Determination of the biaxial strain in the (0001) plane that gives SiGe (R-3m) a specified strain normal to the plane

The question considered here is the biaxial strain in the (0001) plane at which SiGe (R-3m) attains a strain normal to the plane of 0.336 %, with a tolerance of 0.070 %. Calculations with PBE, carried out in VASP 6.6.1, are used to answer it. Calculations are available only at -2, -1, +1 and +2 %.

The search begins at +1 %, where the result is -0.354 %. So far the result is too low. It is known that a crystal that is stretched in a plane usually gets thinner across it. The search therefore moves to -2 %, and the result there is 0.766 %.

A straight line through the two most recent results suggests the target near -0.8 %. The closest available setting is at -1 %, and there the value is 0.373 %. This is within the tolerance of the target, and the search ends here.